**Which biaxial strain in the (100) plane gives Mn2HgSn (Pmmm) the maximum atomic spin moment we want?**

I want the maximum atomic spin moment of Mn2HgSn (Pmmm) to come to 3.88 μB, within 0.01 μB, and I search for the biaxial strain in the (100) plane that achieves this with LDA calculations in CP2K. Before these calculations, I relaxed the crystal structures with a different method, PBE. Runs are available at 0, +1.5, +3 and +4.5 % and at no other setting.

I begin with 0 %, which yields 3.80 μB.

Too low on the first run, at a setting that cannot be pushed further: so the remaining candidates all lie on one side. The next run uses +1.5 % and gives 3.84 μB.

By a straight line through the two most recent points, the target lies at about +3.0 %. At +3 %, the closest setting I can use, I get 3.88 μB.

That is close enough to 3.88 μB, and the search ends.

For reference, I collect every run from the steps above in the following table, in the order in which they were made.

| strain (%) | max. spin moment of an atom (μB) |
|---|---|
| 0 | 3.80 |
| 1.5 | 3.84 |
| 3 | 3.88 |